**Finding the biaxial strain in its plane at which ZrNCl (single layer) reaches a target film height**

At which biaxial strain in its plane does the film height of ZrNCl (single layer) come to 5.535 Å, within 0.010 Å? This was determined from WC calculations in SIESTA. Only the settings -2.4, -1.2, 0, +1.2 and +2.4 % are accessible in the present set of runs.

At 0 %, the initial calculation yields 5.613 Å. The value exceeds the target, and with a single run the direction is unknown. At -1.2 %, a second calculation gives 5.674 Å. At +1.2 %, the setting closest to the linear estimate of +1.5 %, the result is 5.556 Å. That step was correct in direction but too short. At +2.4 %, further on, the result is 5.499 Å. Neither +1.2 % nor +2.4 %, which are neighbouring settings, gives a result within the tolerance, although the target of 5.535 Å lies between their values. The closest result is that of +1.2 %, namely 5.556 Å. A linear estimate between the two points gives about +1.6 %.